# Finding the pressure that gives Cs2SnI5Cl (I4mm) a chosen band gap

For Cs2SnI5Cl (I4mm), we look for the pressure at which the band gap equals 0.18 eV within 0.03 eV. Each run uses r2SCAN+D3(BJ) in GPAW. All structures enter these calculations after a prior relaxation with PBE. We can run the calculation only at 0, 1, 2 and 4 GPa.

We begin at 0 GPa and obtain 0.68 eV. An extreme setting starts the search, and its result exceeds the target. This leaves candidates on one side only. Among them, 2 GPa comes next and gives 0.19 eV. This lies within the tolerance, and the search ends after two runs.